Crystals that contain antimony screened for a target elastic constant C13

This entry records the search for a crystal, among 13 crystals that contain antimony, with an elastic constant C13 of 58 GPa, within 2 GPa. The elastic constant C13 is calculated with PBEsol in Quantum ESPRESSO 7.5, one candidate at a time. For each candidate, the mean nearest-neighbour distance is available from earlier work and appears in the table below.

| candidate | structure | mean nearest-neighbour distance (Å) |
|---|---|---|
| Pb2SbF | P4/mmm | 2.7130 |
| GaHgSbSe | R3m | 2.5550 |
| MoSb | WC type | 2.7102 |
| LiBeSb | P4/nmm | 2.6279 |
| CuSbS2 | P3m1 | 2.3374 |
| AlGaSbAs | R3m | 2.5071 |
| AlIn2SbP2 | I-4m2 | 2.5233 |
| BaCa2Sb2 | P-3m1 | 3.2078 |
| Ba2SbF | P4/mmm | 2.9253 |
| InBSbP | P3m1 | 2.1969 |
| BaTaSbO6 | P312 | 2.0775 |
| In4SbAs2P | R3m | 2.6257 |
| NaSbSe2 | R-3m | 2.9069 |

For crystals that contain antimony, previous results show a tendency for the elastic constant C13 to be lower where the mean nearest-neighbour distance is larger. This is used to guide the search.

For the first candidate, Ba2SbF, the calculation yields 14 GPa. Too low. The search turns to AlIn2SbP2, whose mean nearest-neighbour distance of 2.5233 Å is smaller, and finds 49 GPa. Linear estimation from the two latest results points to a mean nearest-neighbour distance near 2.4199 Å. The remaining candidate closest to this is CuSbS2 (2.3374 Å), for which the result is 59 GPa. The deviation from the target is within the tolerance, which identifies this crystal as the one sought.